### Search over pressure for a target elastic constant C12 in Ge (diamond)

At what pressure does the elastic constant C12 of Ge (diamond) come to 46.2 GPa, within 0.5 GPa? To answer this, we ran calculations with PBEsol in Quantum ESPRESSO at a sequence of settings. Only the settings 0, 0.5, 1 and 2 GPa were available for runs, and no values between them have been computed.

Our starting point was 0 GPa, where the calculation gave 44.2 GPa. After the first run, made at an extreme of the range, came out too low, the direction of the search was fixed, and the following run at 1 GPa produced 48.7 GPa. Following a straight line through the previous two results, we expected to meet the target at about 0.44 GPa. The closest available setting, 0.5 GPa, gave 46.5 GPa. That is close enough to the target of 46.2 GPa, and no further runs were needed.

The following table gathers the runs covered so far and keeps them in the order in which they were done.

| pressure (GPa) | C12 (GPa) |
|---|---|
| 0 | 44.2 |
| 1 | 48.7 |
| 0.5 | 46.5 |